# Value of biaxial strain in the (001) plane giving a required mean nearest-neighbour distance for NiSi (Pnma)

At which biaxial strain in the (001) plane does the mean nearest-neighbour distance of NiSi (Pnma) reach 2.303 Å, within 0.001 Å? Calculations with PBE in VASP answer this. Calculations can be run at -2, -1, 0, +1 and +2 % only.

The search starts at 0 %, with a result of 2.288 Å. The current value is too low. It is known that stretching a crystal usually moves its atoms apart. The next setting is therefore +1 %, giving 2.295 Å. By a straight line through the last two runs, the target lies near +2.1 %. At +2 %, the nearest available setting, the result is 2.303 Å. This is within the tolerance. The search is complete after three runs.